To find a crystal among 11 gallium-doped crystals with a substitution energy of 0.93 eV (within 0.20 eV), I calculated candidates one at a time using PBE in the unnamed code.

Based on earlier calculations, the candidates have the following change in volume per atom:

| candidate | crystal structure | defect | change in volume (%) |
|---|---|---|---|
| MoSi3C4 | Cm | Ga-doped, cell of 32 atoms | 1.03 |
| HfGe2Sn | R3m | Ga-doped, cell of 28 atoms | -1.62 |
| CuAg11Sn4 | Fmm2 | Ga-doped, cell of 32 atoms | -1.19 |
| Mg3ZnO4 | P2/m | Ga-doped, cell of 32 atoms | 1.62 |
| Si2GeSn | R3m | Ga-doped, cell of 28 atoms | -1.98 |
| Si3GeO8 | P2/m | Ga-doped, cell of 48 atoms | 1.76 |
| ZnSiAs2 | R3m | Ga-doped, cell of 28 atoms | 0.57 |
| MgMnTe2 | P-4m2 | Ga-doped, cell of 32 atoms | -0.22 |
| Si3SnO8 | Immm | Ga-doped, cell of 48 atoms | 1.98 |
| CoNi3Si4 | R3 | Ga-doped, cell of 32 atoms | 0.63 |
| Mg2SiGeO6 | R3 | Ga-doped, cell of 40 atoms | 2.14 |

Earlier results for gallium-doped crystals show that those with a larger change in volume per atom mostly have a higher substitution energy, which helps guide the choice.

The first candidate is Ga-doped Mg2SiGeO6, and its substitution energy comes out as 4.76 eV. Since the result is above the target, I picked Ga-doped CuAg11Sn4, with a smaller change in volume per atom of -1.19 %, and got 0.03 eV. Drawing a straight line through the last two points, the target sits near a change in volume per atom of -0.56 %. The closest remaining candidate is Ga-doped MgMnTe2 at -0.22 %, which gives 1.57 eV. After three runs, I have to report no hit. The guiding rule, together with what the runs gave, puts the change in volume per atom of the wanted crystal between -1.19 % and -0.22 %, with 0.93 eV as the aim. No candidate left untried falls there. Nearest was Ga-doped MgMnTe2, with 1.57 eV.